### The elastic constant C12 of crystals of four elements: looking for a target value

Out of 16 crystals of four elements, I looked for one with an elastic constant C12 of 133.4 GPa, within 5.0 GPa. Each candidate was calculated in turn using PET-OMat-S in UPET.

Earlier calculations give the volume per atom for every candidate, as shown in the following table.

| candidate | volume per atom (Å³) |
|---|---|
| NaScNi4Si2 (P-6m2) | 15.32 |
| Al8Co3Ni4Rh (P4/mmm) | 12.09 |
| KLiZrN2 (P-4m2) | 17.88 |
| BeAg2SnS4 (I-4) | 21.61 |
| In8Co2AgAu (P422) | 20.83 |
| GeSnTeS (R3m) | 27.15 |
| Ti4Co4NiRu (P4/mmm) | 12.97 |
| Co2Pt2SiGe (P3m1) | 14.00 |
| Mn2Fe2Ni5Pt (P4mm) | 12.09 |
| La2CoCuSb4 (P-4m2) | 24.75 |
| Al4Ni2AgIr (P4/mmm) | 13.60 |
| ZnHgPbSe3 (P3m1) | 31.10 |
| Ni3Pt3Si2Ge (P-6) | 13.22 |
| AlIn7Sb5P3 (P3m1) | 31.82 |
| AlGa2BAs4 (R3m) | 21.22 |
| MgCdNi4O8 (I-4m2) | 10.90 |

For crystals of four elements, earlier results suggest that a larger volume per atom usually goes with a lower elastic constant C12. This trend helped to decide which candidate to try next. The calculation for In8Co2AgAu, the first candidate, gives 67.2 GPa. The result falls short of the target, so Al8Co3Ni4Rh was chosen for its smaller volume per atom (12.09 Å³). It gives 131.3 GPa. The result is within the tolerance of the target, which means this is the crystal being looked for. The search took two runs.